# Selection of a crystal from crystals that contain tantalum for a set mean nearest-neighbour distance

Among 12 crystals that contain tantalum, a crystal with a mean nearest-neighbour distance of 2.17 Å, to within 0.02 Å, was sought. Candidates were calculated one after another with MACE-MPA-0, using MACE 0.3.16.

For all candidates, the mean atomic mass was available beforehand. The values are listed below.

```
candidate,mean atomic mass (u)
TaMoN2 (Imm2),76
TaSn2BiO6 (P4/mmm),72
BaSrTa2N2O4 (I-42m),68
Ta2CN (P-6m2),97
TaNbO5 (I4mm),51
TaNbV2O10 (Pm),38
Ta2S5 (Cmmm),75
Ta2MoN3 (P-62m),83
TiTaAlC (P-3m1),67
ZrTi2TaN4 (P4mm),53
Ta3Ge (Pm-3n),154
HfTa3Si3Ge (Pm),110
```

Among crystals that contain tantalum, a higher mean atomic mass had been found mostly to go with a larger mean nearest-neighbour distance in earlier results. The search made use of this trend. The first candidate was TiTaAlC, whose mean nearest-neighbour distance came out as 2.32 Å. The value lay above the target, so the search moved to a lower mean atomic mass. For TaNbO5, with 51 u, the calculation gave 1.92 Å. To raise the result, a candidate with a higher mean atomic mass was selected, namely ZrTi2TaN4 (53 u). It gave 2.11 Å. The search, which comprised three runs in total, did not produce the wanted crystal. Its guiding rule and the results obtained up to that point required a mean atomic mass from 53 u to 67 u, and no remaining candidate met this condition. The nearest result, 2.11 Å, belonged to ZrTi2TaN4.